We want the share of Al replaced by Ge at which AlNi (CsCl type) has a density of 7.28 g/cm³, give or take 0.20 g/cm³, and find it with r2SCAN+rVV10 in the unnamed code. We can run calculations at 0, 25, 50, 75 and 100 % and at no other settings.

We start at 75 %, which gives 8.21 g/cm³.

Too high, then, and with one run there is no telling which direction helps. A run at 100 % follows and yields 8.72 g/cm³.

From a straight line through the last two runs, the target should lie near 29 %. A run at 25 %, the nearest setting on offer, gives 6.88 g/cm³.

A straight line through the last two runs reaches the target at about 41 %. The nearest available setting is 50 %, which gives 7.63 g/cm³.

The search ends without a match. 25 % and 50 % are adjacent settings whose results bracket 7.28 g/cm³, yet both fall outside the tolerance. 50 % comes closest, giving 7.63 g/cm³. Interpolating linearly between them puts the target at roughly 38 %.